Runs with LDA in CP2K were made to find the strain along [100] under uniaxial stress at which BN (Fmm2) had a minimum direct gap of 4.38 eV, within 0.01 eV. The set of settings at which runs could be made was restricted to -2.4, -1.2, 0, +1.2 and +2.4 %.

The search began at 0 %, which gave 4.41 eV. Being too high, the first result alone did not indicate which way to move. A second run at -1.2 % gave 4.44 eV. A linear estimate from the last two runs put the target at about +1.2 %, so the next run was made at the nearest available setting, +1.2 %. It gave 4.38 eV. This was within the tolerance of the target, and the search ended after three runs.